This search looks for the strain along [010] under uniaxial stress that gives AlIn2AsP2 (Imm2) a minimum direct gap of 1.785 eV, allowing 0.008 eV. All runs are done in GPAW with HSE06@PBE. Structural relaxation was done in advance, with PBEsol. The settings at which a run can be performed are -3, -2, -1 and 0 %, and no intermediate values are available.

A first calculation at 0 % gives 1.819 eV. The first run used the outermost setting and gave a value that is too high. Only settings on one side remain, so the next run uses -2 %. It gives 1.769 eV. Fitting a straight line to the last two results puts the target near -1.4 %. The run is made at -1 %, the nearest available setting, and gives 1.809 eV. The search stops here without success. 1.785 eV falls between the results for -2 % and -1 %, which are adjacent settings, and neither comes within the tolerance. The nearest value, 1.769 eV, belongs to -2 %. Interpolating linearly gives about -1.6 % for the target.

For reference, the runs described above are listed below in order of execution.

| strain (%) | minimum direct gap (eV) |
|---|---|
| 0 | 1.819 |
| -2 | 1.769 |
| -1 | 1.809 |